## Crystals that contain silver screened by density

The aim was to find which of 12 crystals that contain silver had a density of 5.9 g/cm³, within 0.3 g/cm³. The density was calculated with LDA in ABINIT 10.8.3, one candidate at a time. The table below gave the known mean atomic mass of each candidate.

| candidate | mean atomic mass (u) |
|---|---|
| Cs2AgSbCl6 (Fm-3m) | 70.81 |
| InAgO2 (P6_3/mmc) | 63.67 |
| MgAg (CsCl type) | 66.09 |
| Rb2AgSbCl6 (Fm-3m) | 61.33 |
| Al2CuAg (R3m) | 56.34 |
| Li2AgGe (F-43m) | 48.59 |
| AgRu3 (P4/mmm) | 102.77 |
| AgIr3 (P4/mmm) | 171.13 |
| MgAgP (half-Heusler) | 54.38 |
| AgMo3 (P4/mmm) | 98.93 |
| ZnAgSb (half-Heusler) | 98.34 |
| Al4Ag (I4/mmm) | 43.16 |

Since earlier results for crystals that contain silver had mostly paired a higher mean atomic mass with a higher density, this relation was used to pick the next candidate.

The first candidate, InAgO2, gave a density of 7.5 g/cm³.

This was too high, so a crystal with a lower mean atomic mass came next: Li2AgGe, with 48.59 u. It gave 5.7 g/cm³.

The result matched the target of 5.9 g/cm³ within the tolerance, so this crystal was the one sought.